Among 10 crystals that contain selenium, one with a band gap of 0.19 eV, within 0.03 eV, was sought. Each candidate was calculated in turn with LDA in PySCF 2.15.1. Before these calculations, all structures were relaxed with HSE06+D3. Known values of mean atomic mass for the candidates are listed below.

| candidate | structure | mean atomic mass (u) |
|---|---|---|
| MoSe2 | P6_3/mmc | 85 |
| ZrSe2 | CdI2 type | 83 |
| InSe | P6_3/mmc | 97 |
| Bi4P2Se3 | P-3m1 | 126 |
| Se2C | rutile | 57 |
| ZrSeS | P2/m | 67 |
| Bi4As2Se3 | P-3m1 | 136 |
| Bi4Sb2Se3 | P-3m1 | 146 |
| Mo4Se7S | R3m | 81 |
| Bi2Te2Se | R-3m | 150 |

For crystals that contain selenium, earlier results indicated that the band gap is mostly smaller where the mean atomic mass is higher. This was used to pick candidates. First, Mo4Se7S was calculated, giving 0.90 eV. Since the value was too high, Bi4P2Se3 was calculated next, as its mean atomic mass of 126 u was higher. The result was 0.34 eV. A straight line through the last two results put the target at a mean atomic mass of about 138 u. Of the crystals left, Bi4As2Se3 came nearest (136 u), and it gave 0.31 eV. To bring the value down, a higher mean atomic mass was needed. Bi4Sb2Se3, with a mean atomic mass of 146 u, came next and gave 0.32 eV. Against expectation from the mean atomic mass, the result for Bi4Sb2Se3 moved away from the target. The search continued with other candidates. Being too high, this pointed to a crystal with a higher mean atomic mass. The choice was Bi2Te2Se, with 150 u, and it gave 0.19 eV. With 0.19 eV, Bi2Te2Se came within the tolerance, and the search stopped after five runs.